This brief seeks the biaxial strain in the (0001) plane that brings the mean nearest-neighbour distance of Sc2AlGaO6 (R3) to 1.9732 Å within 0.0030 Å, using PBE in VASP. Only the following settings can be calculated: -1.2, 0, +1.2 and +2.4 %.

At +2.4 %, the first result is 1.9806 Å. The value so far is too high. Since stretching a crystal usually moves its atoms apart, the next setting is 0 %, which gives 1.9546 Å. By a linear estimate the target lies at about +1.7 %. The nearest setting is +1.2 %, and it returns 1.9673 Å. The search ends without a match. The target of 1.9732 Å falls between the results for neighbouring settings +1.2 % and +2.4 %, yet both miss the tolerance. +1.2 % comes closest, with 1.9673 Å, and linear interpolation puts the target near +1.7 %.